The task is to find a crystal with a maximum zone-centre phonon frequency without LO shift of 741 cm⁻¹, within 10 cm⁻¹. There are 9 crystals of space group Pmm2 that contain oxygen to choose from. We calculate them one by one with MACE-MPA-0 in MACE.

The table shows the bulk modulus for each candidate. These values come from earlier calculations.

| candidate | bulk modulus (GPa) |
|---|---|
| Ca2ScNbO6 | 83.35 |
| SrSn2PbO6 | 119.07 |
| NaLaTi2O6 | 143.93 |
| BaSn2PbO6 | 119.06 |
| BaSrZr2O6 | 142.54 |
| Ba2SrHf3O9 | 158.81 |
| CaTi2PbO6 | 77.98 |
| CsTiSeO | 32.88 |
| ScCuSeO | 82.73 |

For crystals of space group Pmm2 that contain oxygen, earlier results link bulk modulus and maximum zone-centre phonon frequency without LO shift. Where the bulk modulus is higher, the maximum zone-centre phonon frequency without LO shift is mostly higher too. This helps us pick candidates.

We start with BaSn2PbO6. The result is 622 cm⁻¹. The result is too low. A crystal with a higher bulk modulus should help. We choose NaLaTi2O6, at 143.93 GPa, and get 782 cm⁻¹. A linear estimate through the two most recent results gives a bulk modulus of about 137.56 GPa. Of the candidates still available, BaSrZr2O6 lies nearest at 142.54 GPa, and its result is 746 cm⁻¹. This is the crystal we want. It took three runs to find it.